The task is to find, among 8 crystals that contain sulfur, one with a minimum direct gap of 2.09 eV, to within 0.06 eV. Each candidate is calculated separately with r2SCAN in VASP.

Earlier calculations give the formation energy for every candidate, as listed below.

| candidate | structure | formation energy (eV/atom) |
|---|---|---|
| Tl3AsS3 | R3m | -0.4040 |
| Ge2SnS2O4 | P1 | -1.2329 |
| K5LiS3 | P-62m | -1.1671 |
| Sn4Se5S3 | Cm | -0.4421 |
| ZnIn2S4 | I-4 | -0.8206 |
| MgGeSnS3 | P3m1 | -0.6817 |
| InAuS2 | R-3m | -0.5395 |
| Cd3PbS4 | R3m | -0.6878 |

To choose among the candidates, we use what earlier results for crystals that contain sulfur show: a higher formation energy mostly comes with a smaller minimum direct gap.

1. We begin with Sn4Se5S3. Its minimum direct gap comes out as 0.72 eV.
2. The result falls short, and the next choice is K5LiS3, whose formation energy of -1.1671 eV/atom is lower. It yields 2.12 eV.

That is within the tolerance of the target, and this crystal is the one we wanted.